Screening crystals of space group R-3m for a target volume per atom

Among 14 crystals of space group R-3m, one with a volume per atom of 20.38 Å³, within 0.70 Å³, is sought. Each candidate gets its own PBEsol calculation in the unnamed plane-wave code.

For guidance, the known mean atomic mass of all candidates:

```
candidate    mean atomic mass (u)
MgSn2Sb2                      101
Ti4C3N                         30
Ti4C3O                         30
LaIr3                         179
Ti2SiC                         34
Pb6As3P                       150
CsTe2O6                        54
Sn2TeSe                       111
ZnPbS2                         84
CaLiMg3B3N6                    17
NbIn                          104
Ga2PCl                         51
CoNiSi4                        38
Al4CoIr2                       79
```

Guide for the choice: in earlier results for crystals of space group R-3m, mean atomic mass and volume per atom mostly rise together, a higher mean atomic mass with a larger volume per atom. Starting with Ti2SiC: 12.73 Å³. To raise the result, the next crystal has a higher mean atomic mass: Al4CoIr2, at 79 u. Its calculation gives 14.21 Å³. Since the value is too low, NbIn is tried next for its higher mean atomic mass of 104 u. It gives 20.32 Å³. With 20.32 Å³ for NbIn, the search ends after three runs.